# Finding the biaxial strain in the (001) plane at which Te2C (Pbcn) reaches a chosen band gap

The task in this exercise is to find the biaxial strain in the (001) plane that brings the band gap of Te2C (Pbcn) to 1.25 eV, to within 0.02 eV, using LDA as implemented in SIESTA 5.4.2. Structural relaxation was not part of these runs: it had been done before with HSE06+D3. Calculations are available only at the following settings: -2.4, -1.2, 0, +1.2 and +2.4 %.

Starting at 0 %, the calculation yields 1.10 eV.
One run cannot show whether to increase or decrease the setting, and the value is too low. At -1.2 % we obtain 1.00 eV.
Wrong direction, then. A run at +1.2 %, on the opposite side, gives 1.17 eV.
Next, a straight line through the two latest points suggests about +2.3 %. The nearest available choice, +2.4 %, yields 1.26 eV.
Here the result meets the target within the tolerance, and the search is complete after four runs.